Which of 9 crystals that contain barium has a maximum atomic spin moment of 1.35 μB, within 0.08 μB? The maximum atomic spin moment is calculated with revPBE in SIESTA 5.4.2, one candidate at a time.

The table below lists the volume per atom of each candidate from earlier calculations.

| candidate | volume per atom (Å³) |
|---|---|
| BaSrVSbO6 (Pm) | 18.01 |
| Ba2NbRuO6 (Fm-3m) | 13.80 |
| BaCo2SbAsO8 (R3) | 14.78 |
| Ba2CaOsO6 (Fm-3m) | 15.41 |
| BaSrRu2O6 (Imm2) | 13.16 |
| Ba2VSbO6 (Pm) | 19.07 |
| BaCo2AsPO8 (R3) | 13.28 |
| Ba2ZrRuO6 (Fm-3m) | 14.35 |
| BaSrZrRuO6 (F-43m) | 14.02 |

Earlier results for crystals that contain barium show that those with a larger volume per atom mostly have a smaller maximum atomic spin moment. This trend guides the choice of candidates.

A first calculation for BaCo2AsPO8 gives 2.60 μB. This lies above the target. With its larger volume per atom of 18.01 Å³, BaSrVSbO6 is calculated next and gives 0.67 μB. Being below the target, this calls for a smaller volume per atom. Ba2CaOsO6, at 15.41 Å³, gives 1.18 μB. From a straight line through the two latest results, the target corresponds to a volume per atom of roughly 14.54 Å³. Among the remaining crystals, Ba2ZrRuO6 (14.35 Å³) is closest. Its result is 1.36 μB. This crystal meets the target of 1.35 μB within the tolerance, and the search stops.